## Matching a maximum zone-centre phonon frequency without LO shift within crystals that contain carbon

Target: a maximum zone-centre phonon frequency without LO shift of 3305.0 cm⁻¹ ± 100.0 cm⁻¹, among 9 crystals that contain carbon. Each maximum zone-centre phonon frequency without LO shift is calculated individually with r2SCAN+D3(BJ) in the unnamed code.

Known values of the mean atomic mass for the candidates:

| candidate | mean atomic mass (u) |
|---|---|
| H9C14NO (P2_1/c) | 8.3 |
| H3SeC4 (P2_1/c) | 16.3 |
| C4S3F4 (P-1) | 20.0 |
| Te2C (Pbcn) | 89.1 |
| H4CN2O (P-42_1m) | 7.5 |
| CO2 (P6_222) | 14.7 |
| H4CSN2 (Pnma) | 9.5 |
| Nb3VC2 (P3m1) | 58.9 |
| C5Cl4 (P2_1/c) | 22.4 |

For crystals that contain carbon, earlier results link a higher mean atomic mass to a lower maximum zone-centre phonon frequency without LO shift in most cases. This trend guides which candidate is tried next.

First, H4CN2O is calculated, giving a maximum zone-centre phonon frequency without LO shift of 3601.4 cm⁻¹.

Above the target, so the search turns to a higher mean atomic mass. H3SeC4, at 16.3 u, yields 3237.4 cm⁻¹.

This crystal meets the target of 3305.0 cm⁻¹ within tolerance, so the search stops.